### The biaxial strain in the (001) plane at which TiAg (P4/nmm) reaches the basal-plane product of resistivity and mean free path I was after

For TiAg (P4/nmm), I searched for the biaxial strain in the (001) plane that sets its basal-plane product of resistivity and mean free path to 16.88 ×10⁻¹⁶ Ω m², within 0.06 ×10⁻¹⁶ Ω m², using r2SCAN in the unnamed plane-wave code. The settings available to me were limited to -1.5, 0, +1.5 and +3 %.

At 0 %, the result is 16.58 ×10⁻¹⁶ Ω m². The result is too low, and I do not yet know which way to turn. At +1.5 %, I get 16.88 ×10⁻¹⁶ Ω m². That is close enough to the target of 16.88 ×10⁻¹⁶ Ω m², so the search ends after two runs.